Calculations with SevenNet-l3i5 in SevenNet were run on one candidate at a time to find which of 14 crystals of space group P-43m had a Young's modulus of 493.6 GPa, within 10.0 GPa. For each candidate, mean nearest-neighbour distance was available from earlier calculations and is shown here.

| candidate | mean nearest-neighbour distance (Å) |
|---|---|
| In4P3N | 2.37 |
| Al4P3N | 2.12 |
| AlIn3Bi4 | 2.88 |
| Ti3SiC4 | 1.98 |
| Pt4Si5Ge3 | 2.52 |
| ZnCd3O4 | 2.10 |
| B4P3N | 1.77 |
| Ga4P3N | 2.18 |
| Cd4TeSe3 | 2.72 |
| B4PN3 | 1.64 |
| Na3CaBiSe4 | 2.88 |
| V4Co4SiGe3 | 2.38 |
| AlIn3N4 | 2.02 |
| In4AsP3 | 2.60 |

In earlier results for crystals of space group P-43m, a lower Young's modulus was mostly found where the mean nearest-neighbour distance was larger. This trend guided the search.

1. The first calculation, for Cd4TeSe3, gave 34.9 GPa.
2. Being too low, the value called for a crystal with a smaller mean nearest-neighbour distance. B4PN3, at 1.64 Å, was chosen and gave 499.5 GPa.

This crystal was within the tolerance of the target, and the search ended after two runs.